### A crystal with the wanted formation energy among crystals that contain caesium

We search 10 crystals that contain caesium for one with a formation energy of -0.902 eV/atom, give or take 0.030 eV/atom, running r2SCAN in GPAW for one candidate at a time. The mean atomic mass is already known for every candidate:

| candidate | mean atomic mass (u) |
|---|---|
| CsGeI3 (R3m) | 117.25 |
| Cs2PtBr6 (Fm-3m) | 104.48 |
| Cs2SnPbCl6 (Fm-3m) | 80.44 |
| Cs2ZrPCl (P-6m2) | 84.69 |
| Cs3SbAsI9 (P3m1) | 124.11 |
| CsNaI2 (P-3m1) | 102.42 |
| CsInCl2 (Cmcm) | 79.66 |
| CsRbPt3S4 (Cmmm) | 103.54 |
| Cs2BaV4O12 (P4/mmm) | 42.05 |
| Cs2SiCl6 (Fm-3m) | 56.29 |

Within crystals that contain caesium, earlier results show that a higher mean atomic mass mostly means a higher formation energy. The search relies on this rule for these crystals only.

Starting candidate Cs2ZrPCl. Result: -0.987 eV/atom. The result lies below the target. Next is CsRbPt3S4, whose mean atomic mass is higher (103.54 u), and it yields -0.895 eV/atom. This crystal fits -0.902 eV/atom, so the search closes after two runs.